## Setting the density of Si9Ge2C (P3m1) by adjustment of biaxial strain in the (0001) plane

This memo describes a search for the biaxial strain in the (0001) plane at which Si9Ge2C (P3m1) has a density of 2.915 g/cm³, with a tolerance of 0.005 g/cm³. The calculations use SevenNet-0 in SevenNet 0.13.0. Only the following settings can be evaluated: -0.8, 0, +0.8 and +1.6 %.

The starting point is 0 %. The result there is 2.945 g/cm³.
The value so far is too high. Since stretching a crystal usually lowers its density, the next run uses +1.6 %, which gives 2.881 g/cm³.
Using a linear estimate from the last two runs, the target lies at about +0.75 %. The nearest available setting, +0.8 %, gives 2.913 g/cm³.
The result is close enough to the target, and the search stops after three runs.